We now ask at which strain along [001] under uniaxial stress the uniaxial stress of MgZn2SnO4 (P-42m) reaches −0.49 GPa, to within 0.09 GPa, and we answer this with calculations using PBEsol in VASP 6.6.1. We should keep in mind that runs are possible only at -1.6, -0.8, +0.8 and +1.6 %.

Our first run is made at +1.6 % and returns 0.89 GPa. So far the result is too high. Physics tells us that more stretching needs more tensile stress, and following that hint we move to −0.8 %, where the value comes out at −0.43 GPa. This meets the target of −0.49 GPa within the tolerance, which brings the search to an end.